For WMo3N4 (P-6m2), the strain normal to the plane depends on the biaxial strain in the (0001) plane. The search seeks a strain normal to the plane of −0.67 %, within 0.20 %. The calculations use the unnamed code with PBE. Runs can be made at -3, -1.5, +1.5 and +3 % only.

At −3 %, the first result is 1.68 %.
The last result was too high. In general, a crystal that is stretched in a plane usually gets thinner across it. This led to −1.5 % as the next setting, with a result of 0.83 %.
The last two runs define a straight line. It meets the target at about +1.1 %. The next run is at +1.5 %, the nearest setting. The result is −0.81 %.
The result lies within the tolerance. No further runs were needed.

A full list of the runs follows. The table keeps the order in which they were made.

| strain (%) | normal strain (%) |
|---|---|
| −3 | 1.68 |
| −1.5 | 0.83 |
| 1.5 | −0.81 |